# The share of O replaced by N at which Si3GeO8 (C2/m) has the wanted lattice parameter b

Which share of O replaced by N puts the lattice parameter b of Si3GeO8 (C2/m) at 5.484 Å, within 0.002 Å? Calculations with PBEsol in VASP 6.6.1 settle it. Runs are only available at 0, 4.17, 6.25 and 12.5 %.

At 12.5 % the result is 5.512 Å.

The value from the first run, at the edge of the available settings, is too high. That leaves one direction only, and 6.25 % gives 5.492 Å.

Drawing a straight line through the last two results gives about 3.7 %. At 4.17 %, the closest setting, the result is 5.485 Å.

This is within the tolerance, and the search is done.